We want the biaxial strain in the (010) plane at which Ga6As5P (Cm) has a volume per atom of 21.675 Å³, give or take 0.050 Å³, and find it with r2SCAN in VASP. Only the settings -3, -2, -1 and 0 % are available for runs.

Starting at 0 %, the result is 22.292 Å³.

As stretching a crystal usually gives it more volume, and the result so far is too high, −2 % is tried next. It yields 21.654 Å³. That is within the tolerance, and the search is complete.